This search aimed to find, among 9 crystals of space group Pm-3m, one whose bulk modulus came within 6.0 GPa of 147.9 GPa. Each candidate was calculated in turn with PBE using the unnamed code. The mean nearest-neighbour distance of each candidate was already known from earlier calculations and is listed below.

| candidate | mean nearest-neighbour distance (Å) |
|---|---|
| Mg3InB | 2.52 |
| Li3TlTe3 | 3.01 |
| Hf4CN3 | 2.29 |
| LiNi3C | 2.03 |
| GaCd3C | 2.52 |
| Cr3InN4 | 2.17 |
| Sc4CN3 | 2.28 |
| CoNi3Si8 | 2.33 |
| Sc4Se3S | 2.71 |

Earlier results for crystals of space group Pm-3m showed that those with a larger mean nearest-neighbour distance mostly had a lower bulk modulus, and this guided the choice of candidates. The calculation for Hf4CN3, the first candidate, gave 258.2 GPa. This was too high, so a crystal with a larger mean nearest-neighbour distance was tried next: Sc4Se3S, with a mean nearest-neighbour distance of 2.71 Å. It gave 86.0 GPa. This was too low, so a crystal with a smaller mean nearest-neighbour distance was tried next: Mg3InB, with a mean nearest-neighbour distance of 2.52 Å. It gave 49.4 GPa. The result for Mg3InB moved away from the target, against the rule of thumb, which showed that the mean nearest-neighbour distance was not all that mattered. The search was continued. To bring the value up, the search moved to a smaller mean nearest-neighbour distance: CoNi3Si8, with 2.33 Å, gave 151.5 GPa. The search therefore ended with this crystal, which came within the tolerance of the target.